We want to find the biaxial strain in the (0001) plane at which Ga3InCd2O8 (R-3m) has a volume per atom of 12.29 Å³, to within 0.03 Å³, using MACE-MPA-0 calculations in MACE 0.3.16. Calculations are available only at the following settings: -1.2, 0, +1.2 and +2.4 %.

At 0 %, the first run gives 12.48 Å³. The value so far is too high. Since stretching a crystal usually gives it more volume, the next setting to try is -1.2 %, which gives 12.28 Å³. That is close enough to the target of 12.29 Å³, and the search stops.